The task: find the biaxial strain in its plane that gives AsI3 (single layer) an electron affinity of 3.99 eV, within 0.01 eV. We use PBE+D3(BJ) in PySCF. A relaxation with PBEsol precedes these calculations and supplies the structures. Only the settings 0, +0.5, +1 and +2 % are available for a run, and the search stays within them.

The search begins at 0 %, which gives 3.93 eV. The search starts at the end of the available range, but the value there is too low. As a result, every remaining candidate lies on one side, and +0.5 % comes next. It yields 3.96 eV.

A linear estimate gives about +1.00 %. Since +1 % is the nearest available setting, we run it and get 3.99 eV. The search ends here, since the result matches 3.99 eV within the tolerance.